We searched 10 crystals of space group Imma for a crystal whose mean nearest-neighbour distance equals 2.2672 Å to within 0.0400 Å, calculating one candidate at a time with r2SCAN in VASP.

The mean atomic mass was already known for every candidate and is listed below.

\begin{tabular}{lr}
\hline
candidate & mean atomic mass (u) \\
\hline
BaTi2SnO7 & 42.2 \\
SiSn2 & 88.5 \\
BaPbO3 & 78.5 \\
Hf2GeN4 & 69.4 \\
Hf2TiNbN4 & 69.2 \\
SrTiO3 & 36.7 \\
Mg2SnO4 & 33.0 \\
LaAu2 & 177.6 \\
LiBiTeO6 & 48.8 \\
AgBiI4 & 137.4 \\
\hline
\end{tabular}

Among crystals of space group Imma, earlier results showed that the mean nearest-neighbour distance was mostly larger where the mean atomic mass was higher, and candidates were chosen accordingly.

The first candidate was SiSn2, for which the mean nearest-neighbour distance came out as 2.6338 Å. As the last result was too high, the search moved to a lower mean atomic mass and took LiBiTeO6 (48.8 u), giving 2.0061 Å. According to a linear estimate, the target corresponded to a mean atomic mass of about 65.3 u. The next candidate was Hf2TiNbN4 (69.2 u), which gave 2.2044 Å. The straight line through the previous two results reached the target at a mean atomic mass of about 75.7 u. Among those left, BaPbO3 was nearest, at 78.5 u, and its result was 2.2782 Å. With this result, the crystal that was looked for had been found.